The aim was to find the biaxial strain in the (100) plane for which the density of states near the Fermi level of VAsCl (Amm2) equals 0.65 states/eV per atom within 0.01 states/eV per atom. All runs used PBE+D3(BJ) in GPAW. Calculations are available only at the following settings: -4.5, -3, -1.5 and 0 %.

The search started at 0 % with a result of 0.71 states/eV per atom. The first run used the extreme setting and returned a value that was too high. This left settings on a single side of it, of which -3 % was tried next. The result was 0.61 states/eV per atom. A straight line through the last two runs reaches the target at about -1.8 %. The nearest available setting, -1.5 %, gives 0.65 states/eV per atom. With the target of 0.65 states/eV per atom reproduced within the tolerance, the search is complete.